### A worked example: biaxial strain in the (001) plane and the mean nearest-neighbour distance of ScZn2CuSe4 (I-42m)

For ScZn2CuSe4 (I-42m), we look for the biaxial strain in the (001) plane that gives a mean nearest-neighbour distance of 2.4705 Å (within 0.0005 Å). Calculations with PBE in GPAW will tell us. We can only run the calculation at a fixed set of settings. These are -3, -2, -1 and 0 %.

The first run is at 0 %. It gives 2.4814 Å. We are too high at the moment. Recall that stretching a crystal usually moves its atoms apart. This points us to -1 %, which gives 2.4776 Å. From a straight line through the last two results, we expect the target near -2.9 %. The nearest setting on offer is -3 %. There we get 2.4706 Å. That meets the tolerance. No further runs are needed.